### Finding a crystal with a given Young's modulus among crystals of the Cu3Au type

Here the question is which of 14 crystals of the Cu3Au type reaches a Young's modulus of 61.34 GPa within 6.00 GPa, answered by calculating one candidate at a time with EAM in LAMMPS.

For reference, the table below lists the mean nearest-neighbour distance of all candidates, taken from earlier calculations.

```
candidate  mean nearest-neighbour distance (Å)
Co3Pd                                     2.59
Ni3Cu                                     2.51
NiPt3                                     2.70
TaCo3                                     2.59
AgPd3                                     2.78
Cu3Pt                                     2.56
NiAu3                                     2.80
AlAu3                                     2.88
Co3Au                                     2.61
Pd3Pt                                     2.75
AlCo3                                     2.40
Cu3Au                                     2.65
MgAg3                                     2.95
AgAu3                                     2.87
```

The choice of candidates was guided by earlier results for crystals of the Cu3Au type, in which those with a larger mean nearest-neighbour distance mostly show a lower Young's modulus.

To begin, AgPd3 is taken, giving a Young's modulus of 119.09 GPa. Too high. A crystal with a larger mean nearest-neighbour distance is chosen, AlAu3 (2.88 Å), and gives 73.85 GPa. As the value is above the target, MgAg3 is chosen next for its larger mean nearest-neighbour distance of 2.95 Å, and it gives 58.42 GPa. The search thus ends with this crystal, which meets the target within the tolerance.